## Finding a target minimum direct gap among crystals that contain indium

Among 12 crystals that contain indium, we look for one whose minimum direct gap is 3.66 eV, to within 0.10 eV. Each candidate is calculated separately with PBE, using CP2K.

The following table gives the formation energy for each candidate, as obtained in earlier calculations.

| candidate | formation energy (eV/atom) |
|---|---|
| Li3InMo2As2O14 (P-1) | −1.68 |
| Al4GaIn2P7 (Imm2) | −0.50 |
| AlInO3 (Cm) | −2.09 |
| YAl3InN5 (Imm2) | −0.86 |
| Sc5InN6 (P2/m) | −1.58 |
| YAl6InO12 (P1) | −2.77 |
| AlGaInP3 (Imm2) | −0.43 |
| In4GeO8 (C2/m) | −1.40 |
| Sc4In2BN7 (Imm2) | −0.73 |
| Al3InO6 (Pm) | −2.41 |
| Al3InO6 (R-3) | −2.54 |
| AlIn2N3 (Cmc2_1) | −0.37 |

Earlier results for crystals that contain indium show that those with a higher formation energy mostly have a smaller minimum direct gap. We use this to guide the choice of candidates.

1. We begin with In4GeO8, which gives 1.07 eV.
2. Since the value is too low, the next candidate should have a lower formation energy. We take Al3InO6 (R-3), with −2.54 eV/atom, which gives 3.60 eV.

This is close enough to the target, so we have found the crystal in question.